Among 9 crystals that contain germanium, we look for one whose formation energy comes to -2.199 eV/atom, with a tolerance of 0.090 eV/atom. We compute the formation energy candidate by candidate, using PBEsol in GPAW. Each candidate's volume per atom is known from earlier calculations. The values are as follows.

<table>
<tr><th>candidate</th><th>volume per atom (Å³)</th></tr>
<tr><td>Si3Ge2Sn (P3m1)</td><td>23.135</td></tr>
<tr><td>Be2SiGeAs2P2 (P1)</td><td>18.086</td></tr>
<tr><td>W2SiGe3 (Amm2)</td><td>14.552</td></tr>
<tr><td>Li2CdGe (Heusler)</td><td>16.058</td></tr>
<tr><td>Si2GeSn3 (I-4m2)</td><td>27.318</td></tr>
<tr><td>GeSn3Se4 (P4/mmm)</td><td>24.982</td></tr>
<tr><td>CoNi2PtSi2Ge2 (Pm)</td><td>13.191</td></tr>
<tr><td>WSi2GeO8 (Pmmm)</td><td>9.262</td></tr>
<tr><td>ZrGeO4 (P-4m2)</td><td>10.484</td></tr>
</table>

Earlier results show a trend for crystals that contain germanium. When their volume per atom is larger, their formation energy is mostly higher as well, so I let this guide the choice.

We begin the search with W2SiGe3. Its formation energy comes out as -0.124 eV/atom. To bring the result down, we look for a crystal with a smaller volume per atom. WSi2GeO8, at 9.262 Å³, gives -2.140 eV/atom. That is close enough to -2.199 eV/atom, and the search ends with this crystal.